We set out to find which biaxial strain in the (100) plane gives Zr2HfTiSe8 (P2/m) a strain normal to the plane of −0.45 %, within 0.05 %, by calculating with r2SCAN+D3(BJ) in VASP. Any answer has to come from a short list, since runs are available at -1, -0.5, +0.5 and +1 % and nowhere in between.

The opening run is made at +0.5 % and returns −0.24 %. At this point the value is too high. It is well established that a crystal that is stretched in a plane usually gets thinner across it, so +1 % is the sensible next step. It gives −0.48 %. That is within the tolerance, so the search stops here. An interpolation between the runs places the exact value of −0.45 % at about +0.938 %.